### Selection among crystals that contain lanthanum by band gap

The target is a band gap of 4.10 eV, with a tolerance of 0.10 eV, and the candidates are 10 crystals that contain lanthanum. Their band gap is calculated individually with SCAN in VASP.

The volume per atom of each candidate is known from earlier calculations and is listed in the following table.

<table>
<tr><th>candidate</th><th>structure</th><th>volume per atom (Å³)</th></tr>
<tr><td>LaO</td><td>rock salt</td><td>16.9</td></tr>
<tr><td>LaTaSn2O6</td><td>Fm-3m</td><td>15.8</td></tr>
<tr><td>LaN</td><td>rock salt</td><td>18.5</td></tr>
<tr><td>La3AgSiS7</td><td>P6_3</td><td>23.0</td></tr>
<tr><td>Ba2LaIrO6</td><td>R-3</td><td>15.7</td></tr>
<tr><td>La3Si2</td><td>P4/mbm</td><td>28.0</td></tr>
<tr><td>KLaHf2O6</td><td>Amm2</td><td>13.6</td></tr>
<tr><td>LaNbO4</td><td>Cmmm</td><td>14.7</td></tr>
<tr><td>Li3La</td><td>Cu3Au type</td><td>27.8</td></tr>
<tr><td>LaRu2</td><td>cubic Laves</td><td>18.6</td></tr>
</table>

For crystals that contain lanthanum, previous calculations indicate that the band gap is mostly smaller where the volume per atom is larger. The candidates are selected on this basis.

La3Si2 is calculated first and gives 0.00 eV. The result falls short of the target. The next candidate is therefore KLaHf2O6, whose volume per atom is smaller at 13.6 Å³. Its result is 4.06 eV. With this result the search among the crystals is complete, after two runs.